Calculations with SevenNet-l3i5 in SevenNet are used to find which of 11 crystals of space group Pmm2 that contain phosphorus has a maximum zone-centre phonon frequency without LO shift of 339 cm⁻¹. Candidates are taken one by one, and a deviation of up to 4 cm⁻¹ is accepted.

Previous calculations provide the mean nearest-neighbour distance for all candidates:

```
candidate    mean nearest-neighbour distance (Å)
Ga2Sb2P3Cl3                                 2.42
TaNb3As2P2                                  2.59
InBSbP                                      2.20
YSc3AlInP6                                  2.64
Nb4AsP3                                     2.57
Ta2NbPSe10                                  2.47
AlBiAsP                                     2.52
Al4As3P                                     2.43
GaInSbP                                     2.55
Al2In2Sb3P                                  2.62
Al3Ga3As2P4                                 2.40
```

Among crystals of space group Pmm2 that contain phosphorus, a larger mean nearest-neighbour distance mostly goes with a lower maximum zone-centre phonon frequency without LO shift, according to earlier results. The search uses this as a guide. InBSbP is calculated first. The result is 704 cm⁻¹. Since the value is too high, Al2In2Sb3P is chosen next for its larger mean nearest-neighbour distance, 2.62 Å. It gives 336 cm⁻¹. The result meets the target value 339 cm⁻¹. This crystal is the one sought, found after two runs.